Which of these 10 crystals that contain gallium has a band gap of 1.9 eV, within 0.1 eV? I calculate the band gap one candidate at a time, with PBE+D4 in VASP. All structures had been relaxed with PBE first.

Each candidate with its known mean atomic mass:

```
candidate    structure  mean atomic mass (u)
GaAu              Pnma                   133
GaIn4Bi5           R3m                   157
AlGa6InSb8       F-43m                    96
AlGaIn2N4           Cm                    48
GaInSbAs          P3m1                    95
AlGaIn2O6        P-6m2                    42
GaInTeS             Pm                    86
Al2Ga2InSb5        R3m                    92
Ga2O3             C2/m                    37
GaTlTeS             Pm                   108
```

Among crystals that contain gallium, a higher mean atomic mass has mostly gone with a smaller band gap in earlier results. This guides my choice.

GaAu comes first. It gives 0.0 eV. Below target. The next choice is Ga2O3, with a lower mean atomic mass of 37 u, giving 2.0 eV. This is the crystal I was looking for.